Locating the biaxial strain in the (110) plane at which Al4SbAs2P (I-4) attains a given mean nearest-neighbour distance

For Al4SbAs2P (I-4), the biaxial strain in the (110) plane is sought at which the mean nearest-neighbour distance equals 2.4605 Å to within 0.0010 Å. The calculations employ PBEsol and were run in VASP. The runs are restricted to 0, +0.8, +1.6 and +2.4 %, and no other settings are available.

The initial run was made at +0.8 % and produced 2.4530 Å.

The value obtained so far is too low. Since stretching a crystal usually moves its atoms apart, the next run was made at +2.4 %, which gives 2.4676 Å.

A straight line through the last two runs reaches the target at about +1.62 %. The nearest available setting is +1.6 %, which gave 2.4602 Å.

This value agrees with the target of 2.4605 Å within the tolerance, and the search ends here.